To find the strain along [001] under uniaxial stress at which ZrTi5CrN7 (I4mm) has a volume per atom of 9.85 Å³ (within 0.01 Å³), I ran MACE-MPA-0 calculations in MACE. Calculations can only be done at -3, -2, -1 and 0 %.

The first run, at 0 %, gives 9.97 Å³. So far the value is too high. The next setting follows from the fact that stretching a crystal usually gives it more volume, which points to -2 %. Its result is 9.85 Å³. That result is within the tolerance of the target, which ends the search.